The band gap of Mo2Se3S (P3m1) as a function of biaxial strain in the (0001) plane

At which biaxial strain in the (0001) plane does the band gap of Mo2Se3S (P3m1) reach 0.25 eV, within 0.03 eV? This is answered by calculations with LDA in PySCF 2.15.1. The structures were not relaxed with the method used here but were obtained earlier with r2SCAN+D3(BJ). The admissible settings are -3, -1.5, 0, +1.5 and +3 %, and no values between them are computed.

We begin at 0 %, which yields 0.75 eV. The value is too high. To learn which way it moves, a second run is made at +3 %, and the result is 0.25 eV. This is within the tolerance, so the search ends.